At which biaxial strain in the (0001) plane does the mean nearest-neighbour distance of FeRuBi2O6 (R3) come to 2.061 Å, within 0.001 Å? I tried to answer this with PBEsol calculations in VASP. Only the following settings could be computed: -1, -0.5, 0, +0.5 and +1 %.

The first calculation, at +1 %, comes out at 2.078 Å.

So far the value was too high. It is well established that stretching a crystal usually moves its atoms apart, so the next setting to try was 0 %, and it gave 2.069 Å.

Drawing a straight line through the last two results, I expect the target near -0.89 %. I ran the closest available setting, -1 %, and got 2.061 Å.

This falls within the tolerance, and I stopped there.